# Selecting from crystals of space group Pm that contain sulfur by their volumes per atom

Which of 14 crystals of space group Pm that contain sulfur has a volume per atom of 20.038 Å³, within 0.300 Å³? To find out, the volume per atom is calculated with SevenNet-0+D3(BJ) in SevenNet 0.13.0 for one candidate at a time.

For every candidate the mean atomic mass is known in advance. The values are given below.

```json
[
  {"candidate": "Ga3InSe2S2", "mean atomic mass (u)": 68.3},
  {"candidate": "Bi4Sb4Te3Se3S6", "mean atomic mass (u)": 106.8},
  {"candidate": "HfSnSe2S2", "mean atomic mass (u)": 86.5},
  {"candidate": "GaIn3Se2S2", "mean atomic mass (u)": 79.5},
  {"candidate": "Zr3HfSe6S2", "mean atomic mass (u)": 82.5},
  {"candidate": "Sb8Se3S9", "mean atomic mass (u)": 75.0},
  {"candidate": "CdHg5Se5S", "mean atomic mass (u)": 128.5},
  {"candidate": "Li8Ge2SO7", "mean atomic mass (u)": 19.2},
  {"candidate": "Bi4Sb4Te5SeS6", "mean atomic mass (u)": 111.6},
  {"candidate": "Ga3In5Se5S3", "mean atomic mass (u)": 79.6},
  {"candidate": "CdHg5Se3S3", "mean atomic mass (u)": 120.7},
  {"candidate": "CdHg5S6", "mean atomic mass (u)": 109.0},
  {"candidate": "Sb4SeS3I4", "mean atomic mass (u)": 97.5},
  {"candidate": "HfSn3Se5S3", "mean atomic mass (u)": 85.5}
]
```

In the search that follows, one guide is the trend seen earlier for crystals of space group Pm that contain sulfur: where the mean atomic mass is higher, the volume per atom is mostly larger as well.

The first candidate is Sb4SeS3I4, whose volume per atom comes out at 29.527 Å³.

With the last value too high, Li8Ge2SO7 is taken next, as its mean atomic mass (19.2 u) is lower. The calculation yields 10.498 Å³.

According to a straight line through the two most recent results, the target corresponds to a mean atomic mass of about 58.5 u. Of the crystals not yet calculated, Ga3InSe2S2, with 68.3 u, lies nearest, and it gives 24.598 Å³.

In this case the search yields no crystal that meets the requirement. According to the calculations and the rule that directed the choice of candidates, the mean atomic mass sought lies between 19.2 u and 68.3 u. None of the untried crystals has a value there. The closest of the results, 24.598 Å³, was obtained for Ga3InSe2S2 in the course of three runs.